Among 14 films with (100) faces, I looked for one with an ionisation energy of 6.79 eV within 0.10 eV, calculating the ionisation energy with PBE in CP2K for one candidate at a time. The crystal structures were relaxed beforehand with PBEsol. The band gap of every candidate is known from earlier calculations and is given in the following table.

| candidate | crystal structure | film | band gap (eV) |
|---|---|---|---|
| Sc3Al2N5(100) | C2/m | 17.7 Å | 0.335 |
| BaHCl(100) | P4/nmm | 8.7 Å | 3.592 |
| Zr2SO3(100) | – | 10 Å, S at the surface | 1.370 |
| Al3Ga2Sb5(100) | C2 | 9.7 Å | 0.531 |
| Ag2S(100) | Cmcm | 7.0 Å | 0.826 |
| SiGe2Sn(100) | Pmn2_1 | 6.2 Å, H-capped | 1.367 |
| LaCuSeO(100) | P4/nmm | 6.0 Å | 1.051 |
| Sc2AlIn2N5(100) | – | 9 Å, Al at the surface | 0.232 |
| CdPbSe2(100) | Pmn2_1 | 4.0 Å | 1.032 |
| Ga2In3Sb5(100) | C2 | 10.1 Å | 0.808 |
| ScNbO4(100) | Pmn2_1 | 10.2 Å | 2.552 |
| NbAlO4(100) | C2/m | 17.4 Å | 3.164 |
| Zr4As4C(100) | I4/mmm | 4.6 Å | 0.550 |
| ZnSiN2(100) | Pna2_1 | 13.1 Å | 2.219 |

I chose candidates using a trend seen in earlier results for films with (100) faces: those with a larger band gap mostly also have a higher ionisation energy.

1. I began with CdPbSe2(100) and found an ionisation energy of 5.15 eV.
2. With the result too low, I selected ZnSiN2(100), which has a larger band gap of 2.219 eV. It yielded 5.63 eV.
3. That is too low. Moving to a larger band gap, I calculated NbAlO4(100), whose band gap is 3.164 eV, and found 7.73 eV.
4. A straight line through the last two results puts the target at a band gap of about 2.741 eV. Of the remaining candidates, ScNbO4(100) comes closest, at 2.552 eV, and it gave 6.86 eV.

This matches the target of 6.79 eV within the tolerance, so the search ended here after four runs.